### Picking one of the crystals that contain copper by its longitudinal speed of sound

Among 8 crystals that contain copper, find one with a longitudinal speed of sound of 5.8 km/s (tolerance 0.1 km/s). Calculations: PET-OMAD-S in UPET, one candidate per run.

Previous calculations provide the volume per atom for each candidate, listed below.

```
candidate	volume per atom (Å³)
ZnCuAgSnTe4 (Ama2)	29.68
MgCu2 (cubic Laves)	13.89
HfZnCu2Se4 (I-4)	22.37
CuRu3 (P-6m2)	13.03
Ga3Cu2 (P-3m1)	14.90
Ga4Cu2AsPSe4 (C222)	21.42
Zr4CuAg (C2/m)	19.68
GaCuS2 (I-42d)	18.27
```

The choice uses a trend from earlier results for crystals that contain copper: where the volume per atom is larger, the longitudinal speed of sound is mostly lower. I started with ZnCuAgSnTe4. Its longitudinal speed of sound comes out as 3.3 km/s. Too low. A smaller volume per atom should help, so the next candidate is Ga3Cu2, with a volume per atom of 14.90 Å³. It gives 3.6 km/s. Fell short. Next, CuRu3, whose volume per atom is smaller at 13.03 Å³, gives 6.1 km/s. A straight line through the last two results puts the target at a volume per atom of about 13.25 Å³. Closest among those left is MgCu2 (13.89 Å³), which gives 5.0 km/s. The search stops here with no candidate found. Both the data so far and the guiding rule point to a volume per atom between 13.03 Å³ and 13.89 Å³. No untried crystal has one in that range. The closest after four runs was the value for CuRu3, 6.1 km/s.